Crystals of space group P3m1: screening by mean nearest-neighbour distance

Which of 15 crystals of space group P3m1 has a mean nearest-neighbour distance of 2.455 Å, within 0.010 Å? The mean nearest-neighbour distance is calculated with LDA in GPAW, one candidate at a time.

For every candidate the mean atomic mass is available beforehand:

```
candidate  mean atomic mass (u)
SiPbC2                     64.8
Al2BAs3                    48.3
NbReTeS3                   83.8
YGaP2                      55.1
Mg3TeS2                    44.1
ZnCdTeSe                   96.1
W2Se3S                    106.1
TaMoSe2S2                  83.2
HfTaNbC3                   81.4
Ge3C                       57.5
GaBAsP                     46.6
WMoTe2S2                   99.9
BaGaGeH                    70.2
Zn3Te2Se                   88.4
Ga4SeS3                    56.8
```

In earlier results for crystals of space group P3m1, those whose mean atomic mass is higher mostly have a larger mean nearest-neighbour distance. The selection follows this rule, restricted to crystals of space group P3m1. A first calculation for ZnCdTeSe yields 2.548 Å. Above target, so a lower mean atomic mass is needed. NbReTeS3, at 83.8 u, gives 2.455 Å. The result for NbReTeS3, 2.455 Å, meets the target.